Problem: at which biaxial strain in the (0001) plane does the volume per atom of TaNbN2 (P-3m1) reach 10.92 Å³, within 0.04 Å³? Calculations with PBE in VASP 6.6.1 answer this. The setting must be one of -2.4, -1.2, 0, +1.2 and +2.4 %, as no other runs are possible.

To begin, 0 % is tried, giving 10.74 Å³.

Known from physics: stretching a crystal usually gives it more volume. With the current value too low, the search moves to +1.2 % and obtains 10.93 Å³.

This is within the tolerance, so the search ends here.